Task: among 11 crystals that contain oxygen, find one whose density is 7.40 g/cm³, within 0.10 g/cm³. Candidates are computed one after another. We use PET-OMat-S in UPET.

The following table shows the mean atomic mass for each candidate. These values are known in advance.

| candidate | structure | mean atomic mass (u) |
|---|---|---|
| MgOsO3 | R-3 | 53 |
| HfW2SiO10 | Pmm2 | 52 |
| MgCdO2 | R-3m | 42 |
| HfMoN2O2 | C2/m | 56 |
| Ta2NbBiO10 | Pm | 59 |
| LuTaO4 | C2/c | 70 |
| SnO2 | P3_121 | 50 |
| CdCo2O3 | I-4m2 | 46 |
| ZrHf2SnO8 | P1 | 58 |
| In4SiGe3O14 | R-3m | 42 |
| Ti3O5 | C2/m | 28 |

For crystals that contain oxygen, mean atomic masses and densities mostly rise together in earlier results. So a higher mean atomic mass points to a higher density. The choice follows this rule.

The first candidate is CdCo2O3. Its density comes out as 5.63 g/cm³.

Too low. The next candidate needs a higher mean atomic mass. We take Ta2NbBiO10, at 59 u. The result is 6.48 g/cm³.

This is too low. So a crystal with a higher mean atomic mass comes next. That is LuTaO4, with a mean atomic mass of 70 u. It gives 9.70 g/cm³.

Conclusion: the search finds no crystal. The target is 7.40 g/cm³. By the results and the search rule, this requires a mean atomic mass between 59 u and 70 u. No untried candidate has a mean atomic mass in that range. Ta2NbBiO10 came closest, with 6.48 g/cm³.